One candidate at a time, the Young's modulus of 11 crystals that contain zirconium is calculated with PET-OMat-S in UPET until one lies within 9 GPa of 181 GPa.

Listed below is the mean nearest-neighbour distance of every candidate, as obtained in earlier calculations.

```
candidate            mean nearest-neighbour distance (Å)
ZrNbCN (Pmmm)                                     2.2548
ZrZn2 (cubic Laves)                               2.7707
ZrV2N3 (P-3m1)                                    2.1253
Zr3VC4 (Pm-3m)                                    2.2972
MgZr3 (Cu3Au type)                                3.1643
Ba2ZrHfO6 (P4/mmm)                                2.2780
Zr2TaWN2 (P4mm)                                   2.2446
Zr3HfN4 (Pm-3m)                                   2.2901
Zr10CuAuSn6 (P-31m)                               2.8788
ZrVMnOs (F-43m)                                   2.6860
Zr4Ta2NiGe2 (Amm2)                                2.7015
```

The choice draws on earlier results for crystals that contain zirconium: those with a larger mean nearest-neighbour distance mostly show a lower Young's modulus.

Starting with ZrV2N3, the calculation gives 295 GPa.

With the result too high, ZrVMnOs is chosen for its larger mean nearest-neighbour distance of 2.6860 Å. It yields 208 GPa.

From a linear estimate through the last two results, the target lies near a mean nearest-neighbour distance of 2.8600 Å. The closest remaining candidate is Zr10CuAuSn6, at 2.8788 Å, which gives 154 GPa.

Linear estimation from the last two results suggests a mean nearest-neighbour distance of about 2.7824 Å. With 2.7707 Å, ZrZn2 is the nearest candidate left. It yields 140 GPa.

With ZrZn2, the result moves away from the target, so the mean nearest-neighbour distance cannot be all that matters. The search proceeds. Since the result is below the target, the next candidate has a smaller mean nearest-neighbour distance. The choice is Zr4Ta2NiGe2 (2.7015 Å), which gives 176 GPa.

Its value matches the target of 181 GPa within the tolerance, so the search ends here.